# A target minimum direct gap among crystals of space group Pm that contain nitrogen

Here the search runs over 11 crystals of space group Pm that contain nitrogen. The aim is a minimum direct gap of 2.974 eV, within 0.100 eV, and each candidate is calculated separately with PBE in VASP.

The table below lists the volume per atom of each candidate, as known from earlier calculations.

| candidate | volume per atom (Å³) |
|---|---|
| GaAlN2 | 11.2 |
| Sc3GaN4 | 13.1 |
| AlGaB2N4 | 8.6 |
| YScAlN3 | 11.8 |
| Al3BP2N2 | 13.3 |
| Al2GaBN4 | 9.7 |
| Hf5GeN8 | 15.5 |
| ZrSi2Ge3N8 | 12.7 |
| Al4Ga3BN8 | 10.5 |
| V3In3N8 | 15.0 |
| Lu2AlGaIn2N6 | 11.9 |

In earlier results for crystals of space group Pm that contain nitrogen, the crystals whose volume per atom is larger mostly have a minimum direct gap that is smaller. This trend guides the choice.

For V3In3N8, the first candidate, the calculation gives a minimum direct gap of 1.347 eV. Too low. Following the rule of thumb, we choose YScAlN3, whose volume per atom of 11.8 Å³ is smaller, and find 0.666 eV. With YScAlN3 the value moved the wrong way. The volume per atom guides the search, but it does not decide everything, and we carry on. Since the value is too low, the next candidate is Al2GaBN4, with a smaller volume per atom of 9.7 Å³. Its result is 3.551 eV. A linear estimate from the last two results places the target near a volume per atom of 10.1 Å³. The closest candidate left is Al4Ga3BN8, with 10.5 Å³. It yields 3.028 eV. Its result lies within the tolerance of the target, so this is the crystal sought, found after four runs.